## Matching a wanted Debye temperature within crystals that contain tungsten

Which of 14 crystals that contain tungsten has a Debye temperature of 573 K, within 20 K? We calculate the Debye temperature one candidate at a time with PET-OMat-S in UPET 0.3.1. Each candidate's mean atomic mass, already known, appears in the table below.

```
candidate	structure	mean atomic mass (u)
TiV2WO8	C2/m	38
Nb2WCN2	Amm2	68
ZrTa2Nb2WN6	P-6	76
TaNbW2	C2/m	160
W5Mo3N8	Cm	82
TaWN	P3m1	126
TiNi3Ru3W	Pmm2	89
Ta2PtW	P4/mmm	185
NbWSi2Ge2	Cmmm	80
Fe2NiW2	Cmmm	108
W2Mo4Si3	C2	93
TaCr2WN2	P4mm	83
FeW3	Fm-3m	152
CrW2MoC4	Cm	70
```

Since earlier results for crystals that contain tungsten show a higher mean atomic mass mostly accompanying a lower Debye temperature, the search among them relied on this tendency.

Starting with TiV2WO8, the calculated Debye temperature is 594 K. The value exceeds the target, so the next candidate has a higher mean atomic mass. This is Nb2WCN2, with 68 u, and it gives 687 K. With Nb2WCN2, the result moves away from the target despite the rule of thumb, so the mean atomic mass is not the only factor. The search goes on. Since the result lies above the target, we turn to a crystal with a higher mean atomic mass, namely W2Mo4Si3 (93 u), which yields 279 K. From the last two results, a linear estimate suggests a mean atomic mass of about 75 u. Among the remaining crystals, ZrTa2Nb2WN6 (76 u) lies nearest and gives 560 K. That places it within the tolerance, and the search concludes after four runs.